The aim is a density of 4.909 g/cm³ (tolerance 0.009 g/cm³) for CoNiSi4 (P4/mmm), to be reached by varying the biaxial strain in the (001) plane. Calculations use PBEsol in SIESTA. Calculations are available only at -2, -1, 0, +1 and +2 %.

The first run, at 0 %, gives 4.993 g/cm³. +2 % is chosen next because the value is too high and stretching a crystal usually lowers its density. This run gives 4.905 g/cm³. The search is complete after two runs, since this value matches the target within the tolerance.